The question is which thickness of a film with (10-10) faces brings the ionisation energy of CdTe (wurtzite) to 5.51 eV, within 0.01 eV. Runs with LDA in PySCF are used to find it. The crystal structures had been relaxed with r2SCAN before these calculations. Only the settings 4, 7.9, 11.9 and 15.8 Å are accessible in the calculations.

A first calculation is made at 11.9 Å. It yields 5.47 eV. The result lies below the target. To find the direction, a second run follows at 15.8 Å, giving 5.45 eV. The change led away from the target. Reversing direction, the next run is at 4 Å. It gives 5.62 eV. The target lies between the results at 4 Å and 11.9 Å. The next run is therefore at 7.9 Å, between the two. It gives 5.52 eV. This result lies within the tolerance, so the search ends here.